## The strain along [0001] under uniaxial stress at which In2AsP (P3m1) reaches a desired mean nearest-neighbour distance

At which strain along [0001] under uniaxial stress does the mean nearest-neighbour distance of In2AsP (P3m1) reach 2.600 Å, within 0.001 Å? Calculations with PET-OMat-S in UPET 0.3.1 answer this. We can compute the crystal only at -1.5, -1, -0.5 and 0 %.

Starting at 0 %, we get 2.611 Å. The value so far is too high. Since stretching a crystal usually moves its atoms apart, the next run moves to -0.5 %, which gives 2.607 Å. A linear estimate from the last two results points to about -1.38 %. We run the closest setting, -1.5 %, and get 2.600 Å. This result lies close enough to the target of 2.600 Å, and the search ends after three runs.

Here are all the runs, in the order they were made.

| strain (%) | mean nearest-neighbour distance (Å) |
|---|---|
| 0 | 2.611 |
| -0.5 | 2.607 |
| -1.5 | 2.600 |